The task is to pick out, from 12 crystals that contain gallium, a crystal whose minimum optical phonon frequency is 56 cm⁻¹ within 3 cm⁻¹. Candidates are run one after another with PET-OMat-S+D3(BJ) in UPET.

Previously calculated bulk modulus per candidate:

```
candidate	structure	bulk modulus (GPa)
Ga4In3P7	R3m	72
Ga4In2Sb3As3	P3m1	54
Al3Ga2As3P2	Imm2	76
YScGaN3	P3m1	183
GaAsP2	Cm	55
Ga5As4P	Cm	68
GaInSe2	P6_3mc	30
Ga3In2Sb5	I-4m2	46
GaInS2	P3m1	33
Al2GaP2N	P3m1	101
AlGa2SbAs2	I-4m2	62
GaBAsN	Amm2	88
```

Earlier results for crystals that contain gallium show that those with a higher bulk modulus mostly have a higher minimum optical phonon frequency. Used this to choose the next candidate. The first crystal calculated is Ga4In2Sb3As3, giving 26 cm⁻¹. That is below the target. Moved to a higher bulk modulus with GaBAsN, at 88 GPa. Result: 156 cm⁻¹. A straight line through the last two results puts the target at a bulk modulus of about 62 GPa. Nearest of those left is AlGa2SbAs2, at 62 GPa, and it gives 57 cm⁻¹. Search finished with AlGa2SbAs2, at 57 cm⁻¹, after three runs.